Which of 10 crystals of space group R3m has an elastic constant C12 of 43.54 GPa, within 5.00 GPa? The elastic constant C12 is calculated with SevenNet-l3i5 in SevenNet 0.13.0, one candidate at a time. The volume per atom of each candidate is known from earlier calculations and is listed below.

```
candidate   volume per atom (Å³)
Zn2Cd3Te5                  33.62
MgCd3Se2S2                 27.23
Cu2PtIr                    13.85
BaSrIN                     30.29
Ga5SbAs3P                  24.19
Zr7NbC4                    17.54
Ga4SbAs2P                  24.29
CoPdSO                     13.24
V2CoNiSi8                  13.78
AlIn4Sb5                   35.27
```

Earlier results for crystals of space group R3m show that a larger volume per atom mostly comes with a lower elastic constant C12. This trend guides the choice of candidates.

For Zn2Cd3Te5, the first candidate, the elastic constant C12 comes out as 27.33 GPa.

The value lies below the target, so BaSrIN, whose volume per atom is smaller at 30.29 Å³, is calculated next. It gives 28.28 GPa.

Since the value falls short of the target, a crystal with a smaller volume per atom is chosen next. This is MgCd3Se2S2, at 27.23 Å³, which gives 37.12 GPa.

A linear estimate based on the last two results points to a volume per atom of about 25.01 Å³, and Ga4SbAs2P, the nearest remaining candidate at 24.29 Å³, yields 43.15 GPa.

This matches the target within the tolerance, so this crystal is the one sought.